Which of 10 crystals of space group R-3m has an elastic constant C44 of 148.04 GPa, to within 6.00 GPa? The elastic constant C44 is calculated with MACE-MPA-0 in MACE 0.3.16, one candidate at a time. The mean nearest-neighbour distance of every candidate is already known from earlier calculations. The values are these.

| candidate | mean nearest-neighbour distance (Å) |
|---|---|
| Hg2AsBr | 2.91 |
| InAuO2 | 2.11 |
| Zr2Hf3N5 | 2.26 |
| Fe2Ni3 | 2.52 |
| Ti2Co3Pt3 | 2.67 |
| Hf3Ta5C8 | 2.25 |
| Au3Pd3Sb2 | 2.78 |
| GaAlN2 | 2.07 |
| CaLi4ZnSn2 | 2.80 |
| GeSn4 | 2.74 |

For crystals of space group R-3m, earlier results link a larger mean nearest-neighbour distance with a lower elastic constant C44 in most cases. That trend steers the choice of candidate. For GeSn4, the first candidate, the elastic constant C44 is 9.50 GPa. Since the value is too low, Hf3Ta5C8 is chosen for its smaller mean nearest-neighbour distance of 2.25 Å. Its result is 246.11 GPa. A straight line through the last two results puts the target at a mean nearest-neighbour distance of about 2.45 Å. Of those left, Fe2Ni3 comes nearest (2.52 Å) and gives 69.68 GPa. The result falls short. Choosing a smaller mean nearest-neighbour distance leads to Zr2Hf3N5 (2.26 Å), which gives 151.45 GPa. This crystal is the one sought. The search is complete after four runs.